We search 9 films that contain indium for a crystal whose ionisation energy is 5.03 eV to within 0.04 eV. Each candidate is calculated separately with TPSS, using VASP. The crystal structures used here had been relaxed beforehand with PBE.

From earlier calculations we already know the band gap of every candidate, as the following table shows.

```
candidate         crystal structure                    film  band gap (eV)
GaInAs2(11-20)                  R3m                   8.4 Å           1.04
InAs(110)               zinc blende                  13.1 Å           0.59
AlGaInAs3(100)                 Imm2                   8.3 Å           1.09
AlGaIn2N4(11-20)               P3m1                   5.1 Å           0.68
AlInCdO4(11-20)                 R3m                   8.4 Å           1.27
GaInSb2(11-20)                 P3m1                   9.1 Å           0.98
In5As2P3(100)                 I-4m2                   6.4 Å           0.58
ScInN2(001)                       –  9 Å, In at the surface           0.40
In2Ge2O7(110)                  C2/m                  16.0 Å           1.63
```

The choice is guided by earlier results for films that contain indium, in which a larger band gap mostly goes with a higher ionisation energy.

The first candidate is GaInSb2(11-20), and its ionisation energy comes out as 4.76 eV.

The value is too low. GaInAs2(11-20), whose band gap is larger at 1.04 eV, comes next and gives 4.96 eV.

The result lies below the target, so we pick AlGaInAs3(100), whose band gap of 1.09 eV is larger. Its result is 5.02 eV.

This crystal meets the target within the tolerance, and no further candidates need to be checked.